Our task is to find the biaxial strain in the (001) plane at which Ti3SiO8 (C2/m) has an effective hole mass of 2.680 mₑ, within 0.020 mₑ. We shall do this by running PBE calculations in VASP. You cannot pick any setting you like, though. A run can be carried out at -0.8, 0, +0.8 and +1.6 % only.

Our first calculation is at 0 %. The result is 2.314 mₑ.

We are below the target, and we cannot tell from one result which way to go. A run at −0.8 % gives 2.674 mₑ. The result is close enough to the target value of 2.680 mₑ, so no further runs are needed.